The search covers 9 crystals that contain oxygen. Target: a minimum direct gap of 6.0 eV, within 0.3 eV. Each candidate is calculated in turn, with DD-RSH-CAM in VASP. Before these calculations, each structure was relaxed with HSE06. Each candidate's mean atomic mass is listed below. No calculation is needed for it.

| candidate | structure | mean atomic mass (u) |
|---|---|---|
| BeO | P4_2/mnm | 13 |
| InGaZnO4 | R3m | 45 |
| TiSiO4 | I-4m2 | 23 |
| SiO2 | P4_12_12 | 20 |
| YGaO3 | cubic perovskite | 41 |
| Ca2ZrO4 | I4/mmm | 34 |
| Li3NbO4 | I-43m | 22 |
| Cd4SiGeO8 | P2/m | 48 |
| ZrGeO4 | I4_1/a | 38 |

For crystals that contain oxygen, mean atomic mass and minimum direct gap tend to move in opposite directions. Earlier results show a higher mean atomic mass mostly paired with a smaller minimum direct gap. This steers the choice. The opening candidate, InGaZnO4, yields 4.3 eV. The result falls short of the target. So the search moves to a lower mean atomic mass, picking ZrGeO4 (38 u). The result is 7.4 eV. By a linear estimate, the target lies near a mean atomic mass of 41 u. The next candidate is YGaO3 (41 u), the closest left. It gives 6.0 eV. This crystal meets the target of 6.0 eV. The search stops.